We look for the share of Ni replaced by Pd that brings the mean nearest-neighbour distance of Ni (fcc) to 2.6829 Å within 0.0100 Å, calculating with PBEsol in VASP. The possible settings for a run are limited to 0, 25, 50, 75 and 100 %, so the answer has to be found among these values.

Starting at 25 %, the result is 2.5354 Å. A second run at 50 % is needed, as the value is too low and one point alone cannot show which way to go. It yields 2.5887 Å.

A straight line through the last two runs reaches the target at about 94 %. The nearest available setting is 100 %, which gives 2.7385 Å. The last two runs, joined by a straight line, point to roughly 81 %. The closest setting that can be used is 75 %, and it yields 2.6804 Å. The result lies close enough to the target of 2.6829 Å, and the search stops after four runs.